To find the share of Br replaced by Cl that brings the lattice parameter a of Cd3Br4F2 (I4/mmm) to 7.7251 Å (within 0.0200 Å), a series of PBE calculations was run in VASP. Only the following settings can be checked: 0, 25, 50, 75 and 100 %.

First, at 0 %: 8.1110 Å. Too high at the extreme setting means every candidate left lies on one side of it. The next run uses 25 % and returns 8.0136 Å. A straight line through the last two runs reaches the target at about 99 %. The nearest available setting is 100 %, which gives 7.7279 Å. That is within tolerance of the target, so the search stops here.